For Al2Ga3P5 (Cm), the lattice parameter c is to be brought to 9.7283 Å, within 0.0200 Å, by varying the share of P replaced by As. Calculations with PET-OMAD-S in UPET 0.3.1 supply the values. No setting other than 0, 40, 60, 80 and 100 % is available for a run.

The search begins at 100 %, which gives 9.8225 Å.
A value too high at the extreme setting leaves settings on one side only. Of these, 80 % comes next. Its result is 9.7417 Å.
With 9.7417 Å at 80 %, the requirement is satisfied. In total, two runs were made.